Candidates are drawn from 12 crystals of space group P-4m2, and for each in turn the effective electron mass is calculated with LDA in CP2K. The aim is a value of 1.04 mₑ, within 0.04 mₑ. Values of the band gap from earlier calculations are given for each candidate in the table below.

| candidate | band gap (eV) |
|---|---|
| CaZnO2 | 1.13 |
| CsKMgTe2 | 1.14 |
| GaInAsP | 0.32 |
| YInN2 | 0.58 |
| Zn6Te4SeS | 1.06 |
| B2SbP | 0.63 |
| TiSi2SnO8 | 3.85 |
| CsKMgSe2 | 1.42 |
| ZrSO | 1.24 |
| KYMgN2 | 1.13 |
| SiGeS4 | 1.08 |
| CsKMgS2 | 1.92 |

Within crystals of space group P-4m2, earlier work shows that a larger effective electron mass is mostly found together with a larger band gap, and candidates are chosen accordingly.

For CsKMgSe2, the first candidate, the effective electron mass comes out at 0.40 mₑ.

With the result below the target, TiSi2SnO8 follows, having a band gap of 3.85 eV, which is larger. Its result is 1.01 mₑ.

As the value meets the target of 1.04 mₑ within the tolerance, the search ends with this crystal.